The task is to find, among 10 films that contain lead, a crystal with an electron affinity of 3.697 eV, to within 0.050 eV. Each candidate is calculated separately with rev-vdW-DF2 in Quantum ESPRESSO.

Before we begin, it helps to see what is known. Earlier calculations give the following band gaps for the candidates.

```json
[
  {"candidate": "PbCl2(001)", "film": "9 Å, Cl at the surface", "band gap (eV)": 3.330},
  {"candidate": "Pb2BrCl3(001)", "film": "9 Å, Br at the surface", "band gap (eV)": 3.083},
  {"candidate": "PbSnS2(110)", "film": "8 Å, Sn at the surface", "band gap (eV)": 1.136},
  {"candidate": "GePbTe2(100)", "film": "12 Å, Pb at the surface", "band gap (eV)": 0.426},
  {"candidate": "PbS(110)", "film": "8 Å, Pb at the surface", "band gap (eV)": 1.258},
  {"candidate": "ZnPbS2(110)", "film": "8 Å, Zn at the surface", "band gap (eV)": 0.436},
  {"candidate": "SnPb2Se3(110)", "film": "13 Å, Sn at the surface", "band gap (eV)": 0.748},
  {"candidate": "GePbS2(110)", "film": "8 Å, Ge at the surface", "band gap (eV)": 0.793},
  {"candidate": "PbSe(110)", "film": "13 Å, Pb at the surface", "band gap (eV)": 0.839},
  {"candidate": "Pb2Cl3F(001)", "film": "9 Å, F at the surface", "band gap (eV)": 3.815}
]
```

Among films that contain lead, a larger band gap has mostly gone with a smaller electron affinity in earlier results. This helps us decide which candidate to try. The first candidate is PbCl2(001), which gives 3.596 eV. We are below the target, so the next crystal should have a smaller band gap. Pb2BrCl3(001) fits, with 3.083 eV, and gives 3.680 eV. We are now within the tolerance, so this is the crystal the search was meant to find.